Which of the films that contain gallium has the ionisation energy we are after?

Which of 10 films that contain gallium has an ionisation energy of 6.954 eV, to within 0.090 eV? We calculate the ionisation energy for one candidate at a time, using PBE in VASP 6.6.1.

Here is the mean nearest-neighbour distance of each candidate, as found in earlier calculations.

| candidate | crystal structure | film | mean nearest-neighbour distance (Å) |
|---|---|---|---|
| GaAlP2(100) | P-4m2 | 9.7 Å | 2.359 |
| GaIn2AsP2(100) | Imm2 | 6.2 Å | 2.461 |
| Al2Ga2AsP3(11-20) | R3m | 5.9 Å | 2.373 |
| Al2GaIn2Sb5(100) | Imm2 | 9.1 Å | 2.721 |
| GaSb(110) | zinc blende | 17.6 Å | 2.682 |
| Ga2O3(100) | C2/m | 18.2 Å | 1.888 |
| Al3Ga2As5(100) | Imm2 | 8.1 Å | 2.462 |
| Ga2Ge2O7(001) | C2/c | 9.3 Å | 1.778 |
| Ga5AsP4(100) | Imm2 | 7.9 Å | 2.369 |
| AlGa2As2P(010) | Imm2 | 4.0 Å | 2.370 |

A helpful pattern from earlier results on films that contain gallium is that a larger mean nearest-neighbour distance usually comes with a lower ionisation energy. We follow it when choosing.

1. We begin with GaIn2AsP2(100), which gives an ionisation energy of 5.186 eV.
2. Since the value is too low, we look for a smaller mean nearest-neighbour distance. Ga2O3(100) has 1.888 Å, and its result is 7.007 eV.

The result is near enough to 6.954 eV, and this crystal is the one we wanted.